Calculations with PBE in SIESTA are used to find out which share of V replaced by Nb brings the lattice parameter a of V3Sn (Pm-3n) to 5.29 Å, to within 0.02 Å. No settings other than 0, 16.7, 66.7, 83.3 and 100 % can be used in the calculations.

At 0 %, the first calculation gives 4.98 Å. Since the first result was too low and it came from the setting at the very end of the range, the search had to move in the only direction left. This led to 16.7 %, which gave 5.05 Å. A linear estimate from the last two runs gives about 74 %. The next run is therefore made at 66.7 %, the nearest available setting, and gives 5.23 Å. Following a straight line through the last two points, the target should be reached at about 83 %. At 83.3 %, the closest setting available, the result is 5.28 Å. The run at 83.3 % gives 5.28 Å, which is close enough to 5.29 Å. This took four runs.